This section determines the pressure at which the mean nearest-neighbour distance of ZnCdTe2 (P-4m2) reaches 2.646 Å, within 0.004 Å. The answer is obtained from r2SCAN calculations in GPAW. The available runs are restricted to the settings 0, 1.5, 3 and 4.5 GPa.

The first run, at 4.5 GPa, gives 2.625 Å. As the current value is too low and pressure usually brings the atoms closer together, the search moves to 1.5 GPa. The result there is 2.672 Å. A straight line through the last two runs reaches the target at about 3.2 GPa. The nearest available setting is 3 GPa, which gives 2.647 Å. The result agrees with the target of 2.646 Å within the tolerance, so no further run is needed.

The following table summarises every run in the order in which it was carried out.

| pressure (GPa) | mean nearest-neighbour distance (Å) |
|---|---|
| 4.5 | 2.625 |
| 1.5 | 2.672 |
| 3 | 2.647 |